# Finding the pressure that gives Li2BiSbS4 (Pmma) a chosen lattice parameter c

For Li2BiSbS4 (Pmma), the lattice parameter c depends on the pressure. The search seeks a lattice parameter c of 11.1101 Å, within 0.0050 Å. The calculations use GPAW with PBE. The possible settings are 0, 0.5, 1 and 1.5 GPa. Values between them were not calculated.

The search starts at 0.5 GPa. This gives 11.1779 Å. The last result was too high. In general, pressure usually shortens the lattice parameters. This led to 1 GPa as the next setting, with a result of 11.1425 Å. The last two runs define a straight line. It meets the target at about 1.46 GPa. The next run is at 1.5 GPa, the nearest setting. The result is 11.1098 Å. The value is within the tolerance of the target, so the search stopped.

Each run described above is listed below. The rows follow the order of the runs.

| pressure (GPa) | c (Å) |
|---|---|
| 0.5 | 11.1779 |
| 1 | 11.1425 |
| 1.5 | 11.1098 |